**Picking from crystals of space group P-3m1 by transverse speed of sound**

Search among 13 crystals of space group P-3m1 for a transverse speed of sound of 1.72 km/s, tolerance 0.08 km/s. Each candidate run separately with SevenNet-0 in SevenNet.

Mean atomic mass for all candidates, known beforehand:

| candidate | mean atomic mass (u) |
|---|---|
| Ti3SnPb2O9 | 54.71 |
| CuIr | 127.88 |
| HfTi2N3 | 52.71 |
| NiAgSn2 | 101.00 |
| Sc3C2Br | 39.80 |
| Hf2MoN3 | 82.49 |
| Sc3C2I | 47.63 |
| AlGaCu2O4 | 35.97 |
| LaYAl2O6 | 37.78 |
| LaTiAl2O6 | 33.67 |
| Sc3C2Cl | 32.39 |
| Be2AlNi3 | 36.85 |
| Cd2SnSe3 | 96.74 |

For crystals of space group P-3m1, a higher mean atomic mass mostly goes with a lower transverse speed of sound. That is from earlier results. We use it to pick the next candidate.

AlGaCu2O4 first. Result: 3.20 km/s. Too high. Next comes Hf2MoN3, whose mean atomic mass is higher at 82.49 u. Its result is 1.73 km/s. So this crystal meets the target of 1.72 km/s. Search finished after two runs.